Which of 10 crystals of two elements reaches a minimum direct gap of 6.245 eV, within 0.200 eV? Candidates are calculated one after another with r2SCAN+rVV10 in VASP 6.6.1. All structures had been relaxed with LDA before these calculations.

Known mean atomic mass for all candidates is listed below.

| candidate | mean atomic mass (u) |
|---|---|
| Si5Sn (C2/m) | 43.19 |
| InAs (zinc blende) | 94.87 |
| AlN (zinc blende) | 20.49 |
| SiO2 (P4_12_12) | 20.03 |
| HfSe2 (P4_2/nmc) | 112.14 |
| SnO2 (rutile) | 50.24 |
| AlN (wurtzite) | 20.49 |
| Bi2Se3 (Pnma) | 130.97 |
| AlN (NiAs type) | 20.49 |
| HfO2 (P4_2/nmc) | 70.16 |

Among crystals of two elements, a higher mean atomic mass has mostly gone with a smaller minimum direct gap in earlier results. The search uses this to choose candidates.

Candidate one, HfSe2, yields 0.453 eV. To raise the value, SiO2 (mean atomic mass 20.03 u, so lower) is tried: 6.317 eV. That meets the target within the tolerance. This crystal is the one sought, and the search ends here.